Target: a minimum direct gap of 3.95 eV for Al2GeSnO6 (R3), within 0.03 eV. The setting varied is biaxial strain in the (0001) plane, and the minimum direct gap is calculated with PBE0@PBE using GPAW 26.7.0. All geometries come from an earlier relaxation with PBEsol. Only the following settings can be checked: -1.2, 0, +1.2 and +2.4 %.

First, at 0 %: 3.76 eV.

A second point is needed to find the direction, as the value is too low. At +1.2 % it is 3.59 eV.

Drawing a straight line through the last two results puts the target near −1.3 %. At −1.2 %, the nearest setting available, the result is 3.93 eV.

Since this is within tolerance, the search ends after three runs.